Among 10 crystals of space group I-42m that contain oxygen, one with a formation energy of -2.289 eV/atom, within 0.050 eV/atom, was searched for by calculating candidates one by one with LDA in CP2K 2026.2.

Already known for all candidates, the mean atomic mass is shown below.

| candidate | mean atomic mass (u) |
|---|---|
| Al2SnPbO6 | 47.6 |
| ScTi2AgO6 | 34.5 |
| LaTi2O6 | 36.7 |
| KAg2AsO4 | 49.2 |
| ZrSn3O8 | 47.9 |
| Zr3SnO8 | 43.4 |
| TiAl2PbO6 | 40.5 |
| YTi2AgO6 | 38.9 |
| KLaTi2O6 | 37.0 |
| LaYSc2O6 | 41.4 |

Earlier results for crystals of space group I-42m that contain oxygen show that those with a higher mean atomic mass mostly have a higher formation energy, and this trend guided the choice of candidates.

We began with KAg2AsO4, whose formation energy comes out as -1.108 eV/atom. Being too high, the value calls for a lower mean atomic mass. For TiAl2PbO6, with 40.5 u, the result is -2.681 eV/atom. Assuming a linear relation between the last two points, the target corresponds to a mean atomic mass of roughly 42.7 u. Among the candidates left, Zr3SnO8 is closest at 43.4 u, and it yields -3.312 eV/atom. For Zr3SnO8, the value departs from the target despite the rule of thumb, showing that the mean atomic mass is not all that matters. We proceeded with the search. Being too low, the value calls for a higher mean atomic mass. For ZrSn3O8, with 47.9 u, the result is -2.258 eV/atom. With this result within the tolerance, the crystal meets the target of -2.289 eV/atom, and no further candidates were examined.